For Li2Ga2Se3S (Cm), we are looking for the thickness of a film with (010) faces that gives a minimum direct gap of 2.9 eV within 0.1 eV. Each run is a PBE+D3 calculation in CP2K. Before these calculations, we relaxed all structures with PBEsol. The available settings are 3.9, 5.9, 7.9 and 9.8 Å, and nothing in between can be run.

Starting from 7.9 Å, we get 1.4 eV. This falls short of the target, and a single run gives no direction, so we added a run at 5.9 Å. The result is 1.5 eV.

Right direction, not far enough yet. Going on to 3.9 Å, we get 2.8 eV. With that inside the tolerance, we can stop. The search used three runs altogether.